Which strain along [010] under uniaxial stress gives MgGeO2 (Cmc2_1) a volume per atom of 12.130 Å³, within 0.006 Å³? To find out, we ran rev-vdW-DF2 calculations in VASP at several settings. Only the settings -0.75, 0, +0.75 and +1.5 % were available for the runs.

We begin at 0 %, which yields 12.043 Å³. With the value too low, the choice of the next setting follows from the fact that stretching a crystal usually gives it more volume. Accordingly, +0.75 % is tried next, and it yields 12.083 Å³. From a straight line through the latest two values, the target falls at roughly +1.63 %. Running the nearest setting, +1.5 %, gives 12.127 Å³. This is within the tolerance, and the search ends with three runs in total.

The table below lists all runs described above, in the order in which they were made.

| strain (%) | volume per atom (Å³) |
|---|---|
| 0 | 12.043 |
| 0.75 | 12.083 |
| 1.5 | 12.127 |